**A target longitudinal speed of sound among crystals of space group C2**

The task is to pick, from 11 crystals of space group C2, one with a longitudinal speed of sound of 5.11 km/s, allowing 0.09 km/s either way. The longitudinal speed of sound of each candidate is calculated with PET-OMAD-S+D3(BJ) in UPET, one at a time.

Earlier calculations already give the mean nearest-neighbour distance of each candidate, as listed in the following table.

<table>
<tr><th>candidate</th><th>mean nearest-neighbour distance (Å)</th></tr>
<tr><td>Hf3Si3N8</td><td>1.7921</td></tr>
<tr><td>Zn6Te2Se3S</td><td>2.3966</td></tr>
<tr><td>Al2In4B2Sb3As5</td><td>2.3470</td></tr>
<tr><td>Zn6TeSe3S2</td><td>2.3536</td></tr>
<tr><td>AlGaInSbAs2</td><td>2.5059</td></tr>
<tr><td>AlGa3In2Sb2As4</td><td>2.5051</td></tr>
<tr><td>Zr3Si3N8</td><td>1.7957</td></tr>
<tr><td>Al2Ga4P5N</td><td>2.1719</td></tr>
<tr><td>MgZn5Al4N8</td><td>1.9047</td></tr>
<tr><td>Si2GeS6</td><td>2.1441</td></tr>
<tr><td>Al3GaIn2Sb2As4</td><td>2.5085</td></tr>
</table>

To choose among the candidates, we relied on a trend seen in earlier results for crystals of space group C2: a larger mean nearest-neighbour distance mostly goes with a lower longitudinal speed of sound.

1. The first candidate is AlGa3In2Sb2As4, and its longitudinal speed of sound comes out as 4.16 km/s.
2. We need to bring the value up, so the next crystal should have a smaller mean nearest-neighbour distance. We pick Al2In4B2Sb3As5 (2.3470 Å) and get 4.39 km/s.
3. If the result changes linearly with the mean nearest-neighbour distance through the last two points, the target lies at about 1.8521 Å. We therefore take MgZn5Al4N8, whose mean nearest-neighbour distance of 1.9047 Å is the closest left, and get 5.13 km/s.

This crystal is therefore the one we set out to find, with 5.11 km/s as the target, and no further candidates needed checking.